The task is to find the biaxial strain in the (001) plane at which the in-plane stress of SrCu2Sb2 (P4/nmm) reaches 0.889 GPa, within 0.100 GPa. This is determined by calculations with r2SCAN in VASP 6.6.1. Calculations are available only at the following settings: -1, -0.5, +0.5 and +1 %.

At +0.5 %, the calculated value is 0.444 GPa. More stretching needs more tensile stress, and the value so far is too low. The next run accordingly uses +1 % and yields 0.881 GPa. Result: +1 %, with 0.881 GPa. The target of 0.889 GPa is met after two runs.